Share of N replaced by P needed for a chosen density in ZnCN2 (I-42d)

We looked for the share of N replaced by P at which the density of ZnCN2 (I-42d) comes to 3.218 g/cm³, allowing a tolerance of 0.050 g/cm³. Each run used r2SCAN in VASP. Bear in mind that we can only look at 0, 12.5, 50, 75 and 100 %, since those are the settings for which runs can be done here.

Starting from 0 %, the first result is 3.350 g/cm³. The first run sat at one end of the available settings and its value came out too high. That leaves only the settings on one side, so the next run uses 50 %, which gives 2.824 g/cm³. A straight-line estimate through the last two runs lands at about 13 %. Since 12.5 % is the nearest available setting, that was run next, giving 3.212 g/cm³. That meets the target within the tolerance, which ends the search after three runs.